Which biaxial strain in the (001) plane gives HfCl4 (P2/c) a minimum direct gap of 3.843 eV, within 0.004 eV? Runs with rev-vdW-DF2 in VASP 6.6.1 are used to find it. Runs are available only at -2, -1, 0, +1 and +2 %.

Run one is at 0 % and gives 3.872 eV.

This is above the target. A second run at -2 % is needed to see the trend. It gives 3.830 eV.

From a straight line through the last two runs, the target lies at about -1.4 %. At -1 %, the nearest setting, the result is 3.850 eV.

The settings -2 % and -1 % are neighbours. The target of 3.843 eV lies between their results. Neither result is within the tolerance. The closer one is -1 %, with 3.850 eV. A straight line between the two results reaches the target at about -1.4 %.